Adjustment of biaxial strain in the (110) plane to set the strain normal to the plane of BaSrHfTiO6 (I-4)

The biaxial strain in the (110) plane at which BaSrHfTiO6 (I-4) has a strain normal to the plane of 0.592 % (tolerance 0.100 %) is determined from a series of PBEsol calculations with VASP. Calculations are available only at -2, -1, +1 and +2 %.

Starting at +2 %, the value obtained is −1.203 %. It is known that a crystal that is stretched in a plane usually gets thinner across it. As the value so far is too low, the search continued with −1 %. The result was 0.616 %. This meets the target within the tolerance. No further runs were made.